Which thickness of a film with (100) faces gives GaAg2BS4 (I-4) a mean nearest-neighbour distance of 2.0929 Å, within 0.0020 Å, is the question here, and calculations with r2SCAN+rVV10 in the unnamed plane-wave code settle it. Only the settings 5.5, 8.2, 11 and 13.7 Å enter the calculations, so the answer must come from among them.

A first run at 13.7 Å returns 2.1203 Å. With the first run at the edge of the range and its value too high, every remaining candidate lies on one side. The search turns to 11 Å and obtains 2.1199 Å. We continue in the same direction to 5.5 Å, since the last step did not go far enough. It gives 2.0894 Å. Since the runs at 5.5 Å and 11 Å bracket the target, we try 8.2 Å, which lies between them, and obtain 2.0941 Å. This is within the tolerance of the target value, so the search ends.